To find a crystal with a volume per atom of 24.33 Å³ (within 0.90 Å³) among 14 crystals that contain calcium, I ran PET-OMat-S+D3(BJ) calculations in UPET 0.3.1, one candidate after another. We already have the mean atomic mass for all of them, as listed here.

| candidate | structure | mean atomic mass (u) |
|---|---|---|
| CaZrS3 | Pnma | 45.50 |
| CaMgSi | Pnma | 30.82 |
| CsRbCa2I6 | P4/mmm | 105.99 |
| Ca3Se2S | P-6m2 | 51.71 |
| CsCaBrCl2 | P4/mmm | 64.76 |
| SrCaH4 | P4/nmm | 21.96 |
| SrCaH4 | P4/mmm | 21.96 |
| Ca3AsN | Pm-3m | 41.83 |
| CaMg2Se3 | P-3m1 | 54.27 |
| Ca5Se4O | I4/mmm | 53.23 |
| Ca2SiO4 | I4/mmm | 24.61 |
| CaH2 | fluorite | 14.03 |
| Ca2Mn3O8 | C2/m | 28.69 |
| CaMg2S3 | P-3m1 | 30.81 |

Earlier results for crystals that contain calcium show that those with a higher mean atomic mass mostly have a larger volume per atom, and I used that to guide the choice.

The search began with Ca2SiO4, giving 10.63 Å³.

Since the result is below the target, I picked CsCaBrCl2, whose mean atomic mass is higher, at 64.76 u. It came out at 33.22 Å³.

Going by a straight line through the last two results, the target should lie at a mean atomic mass near 48.96 u. I chose Ca3Se2S (51.71 u), the closest of those not yet tried, and got 24.55 Å³.

So this is the crystal in question, and the search ended after three runs.